This memo covers a search through 13 crystals of space group C2 for a volume per atom of 19.432 Å³, with a tolerance of 0.500 Å³. I run PBEsol calculations in SIESTA on one candidate at a time.

For each candidate I already have the mean atomic mass:

| candidate | mean atomic mass (u) |
|---|---|
| Sn9Pb | 128 |
| TiTaSi3Ge | 64 |
| MgV2CdO7 | 32 |
| TaCrP8 | 48 |
| In2Cu2Te3S | 96 |
| CoCu2SnSe4 | 78 |
| Ga5Sb2AsN2 | 70 |
| CoCu2SnS4 | 54 |
| HfSn3Se2S6 | 74 |
| Si9Pb | 46 |
| SnPbSeS | 109 |
| CoCu2SnTe4 | 102 |
| GeSnPb6C4 | 124 |

Among crystals of space group C2, a higher mean atomic mass has mostly gone with a larger volume per atom in earlier results, so I chose the next candidate on that basis.

The first calculation, for SnPbSeS, gives a volume per atom of 26.491 Å³.

The value lies above the target, which points to a lower mean atomic mass. The next candidate is Ga5Sb2AsN2, with 70 u, and it yields 19.347 Å³.

This crystal meets the criterion, so I stopped after two runs.